The target is a density of states near the Fermi level of 0.230 states/eV per atom, within 0.020 states/eV per atom, among 9 films that contain silicon. Calculations with PBEsol in GPAW 26.7.0 were done for one candidate at a time.

Values of the mean nearest-neighbour distance from earlier calculations are available for all the candidates and are listed in the table.

| candidate | crystal structure | film | mean nearest-neighbour distance (Å) |
|---|---|---|---|
| Ni2SiGe(010) | Pmc2_1 | 11.2 Å | 2.283 |
| FeSiGe(010) | Ima2 | 8.5 Å | 2.350 |
| WSiGe(100) | C2/m | 8.0 Å | 2.589 |
| TaWSi4(010) | Cmmm | 4.0 Å | 2.518 |
| ZrPtSi2(010) | Pmc2_1 | 20.8 Å | 2.543 |
| Ti2SiGe(100) | Pmn2_1 | 5.5 Å | 2.484 |
| CoNi2Si6(001) | Immm | 11.4 Å | 2.300 |
| ZrSi2(001) | Cmcm | 11.0 Å | 2.527 |
| TaSiC2(11-20) | R3m | 8.0 Å | 1.905 |

Earlier results for films that contain silicon show that those with a larger mean nearest-neighbour distance mostly have a higher density of states near the Fermi level, and this was used to guide the choice of candidates.

I began with ZrSi2(001), which gives 0.286 states/eV per atom. Since the result is too high, I moved to Ti2SiGe(100), whose mean nearest-neighbour distance is smaller at 2.484 Å, and this gives 0.623 states/eV per atom. For Ti2SiGe(100) the value went the wrong way, which shows that the mean nearest-neighbour distance does not decide everything. The search carries on from here. Since the result is too high, I moved to Ni2SiGe(010), whose mean nearest-neighbour distance is smaller at 2.283 Å, and this gives 0.498 states/eV per atom. The value is above the target, so the next candidate has a smaller mean nearest-neighbour distance. This is TaSiC2(11-20) (1.905 Å), which gives 0.233 states/eV per atom. This is within the tolerance, so this crystal is the one that was being looked for.